Goal: find among 11 crystals that contain sulfur a crystal whose maximum zone-centre phonon frequency without LO shift is 408 cm⁻¹, within 7 cm⁻¹. Each candidate was calculated separately with PET-OMat-S+D3(BJ) in UPET.

From earlier calculations we had the following values of mean nearest-neighbour distance for the candidates.

```
candidate	structure	mean nearest-neighbour distance (Å)
Sc4Te3S3	Cm	2.6679
In3Se2S	Cm	2.6002
HfSn2SeS5	Cm	2.5728
WMo3Se2S6	P-6m2	2.4332
Sn4Se3S5	P3m1	2.6351
TiSn2S6	P-3m1	2.5256
ZrHf2Se2S4	P3m1	2.5729
Al2SeS	P-6m2	2.3849
HfSnSe3S	P3m1	2.6544
Sn3Se4S2	Cm	2.6584
BiSb3Te4S2	R3m	2.9144
```

Earlier results for crystals that contain sulfur showed that those with a larger mean nearest-neighbour distance mostly have a lower maximum zone-centre phonon frequency without LO shift. This guided the choice of candidates. The search began with ZrHf2Se2S4. Its maximum zone-centre phonon frequency without LO shift was 336 cm⁻¹. Since the result was too low, we chose WMo3Se2S6, with a smaller mean nearest-neighbour distance (2.4332 Å). Its result was 459 cm⁻¹. Following a straight line through the last two points, we aimed for a mean nearest-neighbour distance of about 2.4911 Å. The nearest remaining crystal, TiSn2S6 at 2.5256 Å, gave 371 cm⁻¹. Between 2.4332 Å and 2.5256 Å was where the mean nearest-neighbour distance of the wanted crystal should have been, according to the search rule and the results collected. When the search ended, no candidate left untried had a mean nearest-neighbour distance in that range. The result nearest to it came from TiSn2S6, at 371 cm⁻¹.